Finding the share of Mo replaced by Ta at which MoN (WC type) reaches a given density of states near the Fermi level

The task is to determine at which share of Mo replaced by Ta the density of states near the Fermi level of MoN (WC type) comes to 0.590 states/eV per atom within 0.020 states/eV per atom. Each run is an RPBE calculation in Quantum ESPRESSO. We are restricted to the settings 0, 33.3, 66.7 and 100 %, and no other runs can be performed.

We begin at 100 % and obtain 0.052 states/eV per atom. The value from the first run, made at an extreme setting, is too low. Because no setting lies further out on that side, the search must turn toward the others, and the next run, with 66.7 %, gives 0.359 states/eV per atom.

The straight line through the two latest runs meets the target at about 42 %. Taking the nearest available setting, 33.3 %, we find 0.522 states/eV per atom. That moved towards the target without reaching it, so the next run goes on to 0 % and yields 0.581 states/eV per atom. The result is within the tolerance of the target, so we stop here, having made four runs.